A target minimum optical phonon frequency among crystals of space group I-4

Target: a minimum optical phonon frequency of 159.67 cm⁻¹, within 7.00 cm⁻¹, among 11 crystals of space group I-4. Candidates were calculated one by one with PET-OMat-S+D3(BJ) in UPET. For each candidate, the mean nearest-neighbour distance from earlier calculations is as follows:

| candidate | mean nearest-neighbour distance (Å) |
|---|---|
| LiGeBSe4 | 2.18 |
| Cu2SnPbSe4 | 2.50 |
| ZnAgPS4 | 2.16 |
| AlGa4As5 | 2.46 |
| MgCdSn2As4 | 2.61 |
| Si5CN8 | 1.64 |
| YAlGa2N4 | 1.97 |
| Ga4SeC2S | 2.10 |
| MgCdSn2P4 | 2.52 |
| Mg2SiSnN4 | 1.88 |
| Al5AsP4 | 2.37 |

For crystals of space group I-4, earlier results show that a larger mean nearest-neighbour distance mostly goes with a lower minimum optical phonon frequency. The choice of candidate follows this.

1. The search starts with LiGeBSe4, giving 71.44 cm⁻¹.
2. That is too low, so next is a crystal with a smaller mean nearest-neighbour distance: Mg2SiSnN4, at 1.88 Å. It gives 222.28 cm⁻¹.
3. Linearly, the target should lie at a mean nearest-neighbour distance of about 2.00 Å. The nearest remaining crystal is YAlGa2N4 (1.97 Å), which gives 177.46 cm⁻¹.
4. A linear estimate from the last two points suggests a mean nearest-neighbour distance near 2.01 Å. The closest remaining candidate is Ga4SeC2S, at 2.10 Å, giving 103.43 cm⁻¹.

No crystal was found. On the evidence gathered and the rule steering the search, the mean nearest-neighbour distance ought to lie between 1.97 Å and 2.10 Å, and no untried candidate has a mean nearest-neighbour distance in that range. The best result was YAlGa2N4's, at 177.46 cm⁻¹.